For Al5InN6 (P3m1), we look for the pressure that gives a minimum direct gap of 2.78 eV within 0.01 eV. The minimum direct gap is calculated with HSE06@PBE, using GPAW. Before these calculations, the structures had been relaxed with PBEsol, which is a different method. Only the following settings can be used in a run: 0, 5, 10, 15 and 20 GPa.

We start at 0 GPa. The result is 2.63 eV. The result of the first run, made at the edge of the range of settings, was below the target. This leaves settings on one side only. Of these, 5 GPa is run next, with the result 2.69 eV. The target is not yet reached, but the direction is correct. The next setting is 10 GPa, which gives 2.74 eV. A linear estimate from the last two runs puts the target near 14.0 GPa. We use the closest available setting, 15 GPa. It gives 2.78 eV. This meets the target: at 15 GPa, the result is 2.78 eV.